**Finding a target density among crystals of two elements**

This entry follows a search among 11 crystals of two elements for a density of 8.2 g/cm³, to within 0.2 g/cm³. Each candidate was calculated in turn with vdW-DF-cx in VASP 6.6.1.

The mean atomic mass of every candidate is already known and is listed below.

| candidate | structure | mean atomic mass (u) |
|---|---|---|
| TiO | P4/mmm | 31.9 |
| TiC | WC type | 29.9 |
| HgSe | zinc blende | 139.8 |
| HgTe | zinc blende | 164.1 |
| PbS | rock salt | 119.6 |
| InPd | rock salt | 110.6 |
| GeH | P-3m1 | 36.8 |
| PtS2 | CdI2 type | 86.4 |
| KCl | rock salt | 37.3 |
| TaSe2 | CdI2 type | 113.0 |
| CuPt | P4/nmm | 129.3 |

The choice is guided by earlier results for crystals of two elements. In these, crystals with a higher mean atomic mass mostly also have a higher density. The first candidate is TiC, whose density comes out at 4.7 g/cm³. Too low, so we looked for a higher mean atomic mass. The choice is PtS2, whose mean atomic mass is 86.4 u, and the result is 8.2 g/cm³. That settles it. This crystal is the one looked for, after two runs in total.